It is to be determined which of 12 crystals that contain antimony reaches a longitudinal speed of sound of 3.7 km/s, with a tolerance of 0.1 km/s. The calculations are run one candidate at a time in UPET, with PET-OMat-S.

For reference, mean nearest-neighbour distance is listed below for all candidates, taken from calculations made earlier.

```
candidate	structure	mean nearest-neighbour distance (Å)
Al4Ga2Sb3As2P	Pm	2.5243
GaIn4SbAs4	Imm2	2.6254
Al4SbAs3	P-43m	2.5233
Al2SbAs	Pmm2	2.5481
Ni3Sn2BiSb	Pm	2.6170
In6Sb5As	Cm	2.8095
Cd3Sb2	Pn-3m	2.9703
GaInB6Sb8	Amm2	2.3568
Mn2NiAgSb2	R3m	2.5886
Al2InB3SbAs5	Cm	2.2259
BSb	wurtzite	2.2799
AlGaIn2Sb4	R3m	2.7404
```

Previous calculations on crystals that contain antimony mostly show a lower longitudinal speed of sound for those with a larger mean nearest-neighbour distance. The search was guided accordingly.

1. The search is started with Al4Ga2Sb3As2P. Its longitudinal speed of sound is found to be 4.9 km/s.
2. Since the value is too high, a larger mean nearest-neighbour distance is looked for. In6Sb5As (2.8095 Å) is chosen and gives 3.5 km/s.
3. The linear estimate from the last two results is a mean nearest-neighbour distance of about 2.7688 Å. The remaining candidate nearest to that is AlGaIn2Sb4, at 2.7404 Å, and it gave 3.7 km/s.

With this, the sought crystal is found, and no further candidates were calculated.